### Finding the biaxial strain in the (010) plane that gives Ta3Mo5 (Pmmm) a set density

The question is which biaxial strain in the (010) plane brings the density of Ta3Mo5 (Pmmm) to 13.092 g/cm³, within 0.040 g/cm³. Each run uses r2SCAN in VASP. Runs can be made at -3, -1.5, 0, +1.5 and +3 % and at no other settings.

The first run, at +3 %, gives 12.508 g/cm³.
It is known that stretching a crystal usually lowers its density. With the current value too low, the next setting is 0 %, giving 12.891 g/cm³.
A linear estimate from the last two runs puts the target near −1.6 %. The closest setting, −1.5 %, yields 13.089 g/cm³.
That meets the target of 13.092 g/cm³ within tolerance. The search stops here, after three runs.

Every run described, listed in order:

```
strain (%)  density (g/cm³)
3                    12.508
0                    12.891
−1.5                 13.089
```